The target is an ionisation energy of 8.30 eV for CdCl2 (P-4m2), within 0.01 eV. The setting to vary is number of layers. Each run uses r2SCAN+rVV10 in VASP. The settings at which a calculation may be performed are restricted to 1, 2, 3 and 5 layers.

At 5 layers, the first run yields 8.14 eV. The first run used a setting at one end of the range. Its result was too low. Only settings on one side remain. The next run uses 3 layers. It gives 8.17 eV.

The value moved toward the target. It did not reach it. A run at 2 layers, further in the same direction, gives 8.21 eV. The result came closer to the target. The next run moves further, to 1 layer. It yields 8.30 eV. The value is close enough to the target. No further runs are needed.